# Effective electron mass screening of crystals that contain aluminium against a target value

Which of 14 crystals that contain aluminium has an effective electron mass of 0.540 mₑ, within 0.100 mₑ? To answer this, candidates are calculated one after another using mBJ in VASP. Prior to these calculations, all structures had been relaxed using PBEsol. The minimum direct gap of each candidate is known from earlier calculations and is listed below.

\begin{tabular}{lrr}
\hline
candidate & structure & minimum direct gap (eV) \\
\hline
AlIn2N3 & Cm & 1.6 \\
YScAlN3 & P3m1 & 2.4 \\
Y2AlGaO6 & P-6m2 & 5.3 \\
ScAl2InN4 & P3m1 & 2.5 \\
AlGaInAs3 & P3m1 & 1.0 \\
TaAlO4 & P2\_1 & 4.4 \\
AlInO3 & Cm & 3.9 \\
ScAlO3 & R32 & 5.9 \\
GaAl3N4 & P3m1 & 4.4 \\
Al7InN8 & Cm & 3.6 \\
ScAl2InO6 & Imm2 & 4.3 \\
AlInCu2O4 & P2/m & 1.4 \\
YScAl2O6 & R3 & 6.0 \\
YAl2InN4 & P3m1 & 2.4 \\
\hline
\end{tabular}

For crystals that contain aluminium, previous results indicate that the effective electron mass is mostly larger where the minimum direct gap is larger, and the search makes use of this.

YScAlN3 is taken first, and its effective electron mass is 0.380 mₑ.

Since the result is below the target, ScAl2InN4 is chosen next for its larger minimum direct gap of 2.5 eV. Its result is 0.417 mₑ.

This is too low, so a crystal with a larger minimum direct gap comes next: AlInO3, whose minimum direct gap is 3.9 eV. It gives 0.378 mₑ.

Contrary to expectation, AlInO3 takes the value further from the target, which shows that the minimum direct gap does not determine everything. The search goes on. Since the result is below the target, TaAlO4 is chosen next for its larger minimum direct gap of 4.4 eV. Its result is 2.696 mₑ.

Since the result is above the target, ScAl2InO6 is chosen next for its smaller minimum direct gap of 4.3 eV. Its result is 0.604 mₑ.

The result is within tolerance of the target, which identifies this as the crystal sought.